# The distance to the site's neighbours of AlGa2N3 (Imm2) as a function of share of Ga replaced by Sn: work so far

For AlGa2N3 (Imm2), the task is to tune the share of Ga replaced by Sn until the distance to the site's neighbours is 2.07 Å, within 0.01 Å. Each setting is calculated with r2SCAN in the unnamed plane-wave code. The available settings are 0, 5.56, 10 and 25 %, and any answer must come from this list.

A first run at 0 % yields 1.95 Å. The first run already used the setting at the end of the range, and its value came out too low. Only settings on one side remain, so the next run used 10 %, which gave 2.10 Å. Since the results at 0 % and 10 % bracket the target, we chose 5.56 %, which lies between them, and obtained 2.07 Å. This lies close enough to the target value of 2.07 Å, so no further runs are needed.